This search looks for the strain along [010] under uniaxial stress that brings the uniaxial stress of NbAlO4 (C2/m) to −4.4 GPa, within 0.4 GPa, using PET-OMat-S in UPET 0.3.1. Calculations are available at -1.6, -0.8, +0.8 and +1.6 % and at no other settings.

The first run, at +1.6 %, gives 3.8 GPa.

Next run: −0.8 %, chosen because the value is too high and more stretching needs more tensile stress. It gives −2.2 GPa.

Following a straight line through the last two runs, about −1.68 % should hit the target. At −1.6 %, the nearest setting available, the result is −4.2 GPa.

The search ends with this run, as the result lies within the tolerance.

Runs described so far, listed in the order made:

| strain (%) | uniaxial stress (GPa) |
|---|---|
| 1.6 | 3.8 |
| −0.8 | −2.2 |
| −1.6 | −4.2 |